The question is which of 10 crystals of space group R-3m has a volume per atom of 12.590 Å³, within 0.600 Å³. We calculate the volume per atom one candidate at a time with LDA in VASP.

We already have the mean atomic mass for all candidates, as shown in the table.

| candidate | mean atomic mass (u) |
|---|---|
| ZrTiO4 | 33.8 |
| NaCrO2 | 26.7 |
| NiCu3 | 62.3 |
| Sc4GaN5 | 32.0 |
| RbCd4P3 | 78.5 |
| PtRu | 148.1 |
| Ru6SiGe | 88.4 |
| TiV2B6 | 23.8 |
| KYTe2 | 95.8 |
| GeP | 51.8 |

Among crystals of space group R-3m, those with a higher mean atomic mass mostly have a larger volume per atom as well, judging by earlier results. That shapes which candidate we try. For the first candidate, KYTe2, the volume per atom is 32.968 Å³. The result is above target, so a lower mean atomic mass is called for. TiV2B6 has 23.8 u and comes out at 7.732 Å³. A linear estimate from the last two points lands at about 37.7 u for mean atomic mass. The closest remaining candidate is ZrTiO4 (33.8 u), which gives 9.773 Å³. From the last two runs, a linear estimate suggests a mean atomic mass near 47.6 u. GeP is closest among the rest at 51.8 u, and it comes out at 20.718 Å³. No hit this time. With a target of 12.590 Å³ and the rule we searched by, the mean atomic mass we need lies between 33.8 u and 51.8 u, and none of the untried candidates falls inside it. This is after four runs. The closest value on record is ZrTiO4's, 9.773 Å³.